Among 10 single layers, we look for a minimum direct gap of 2.387 eV within 0.070 eV, running PBE calculations in the unnamed code for one candidate at a time. The candidates and their mean nearest-neighbour distances, known from earlier calculations, appear in the table.

| candidate | mean nearest-neighbour distance (Å) |
|---|---|
| SnPb3Se2S2 | 2.74 |
| MgAu2SiS4 | 2.24 |
| Ge5SnO6 | 2.01 |
| WMoSe4 | 2.54 |
| Bi4Te3O3 | 2.57 |
| In4TeSeS2 | 2.61 |
| Zr3HfS8 | 2.56 |
| Sb2As2Te5S | 2.82 |
| GaBiTe2Se | 2.64 |
| MgSnP2S6 | 2.20 |

For single layers, earlier results show that the minimum direct gap mostly falls as the mean nearest-neighbour distance rises, with a larger mean nearest-neighbour distance giving a smaller minimum direct gap. This steers the search.

The first candidate is GaBiTe2Se, and its minimum direct gap comes out at 1.081 eV. The result is too low, so we move to a crystal with a smaller mean nearest-neighbour distance: MgSnP2S6, with 2.20 Å. It gives 2.385 eV. With this result the crystal matches 2.387 eV, and the search stops after two runs.